Wanted is the biaxial strain in the (100) plane at which the band gap of Sr2ZrSnO6 (I4/m) comes to 4.338 eV, give or take 0.010 eV. The answer comes from calculations with PBEsol in VASP. Runs are possible only at -2.4, -1.6, -0.8 and 0 %.

The first run is at 0 % and gives 4.089 eV. The first run used a setting at one end of the range. Its value was too low. Only settings on one side remain. The next run uses -1.6 %. It gives 4.257 eV.

By a straight line through the last two results, the target lies at about -2.37 %. The nearest setting available is -2.4 %. There the result is 4.333 eV. The result is close enough to the target. No further runs are needed.

The following table gives all runs in sequence.

| strain (%) | band gap (eV) |
|---|---|
| 0 | 4.089 |
| -1.6 | 4.257 |
| -2.4 | 4.333 |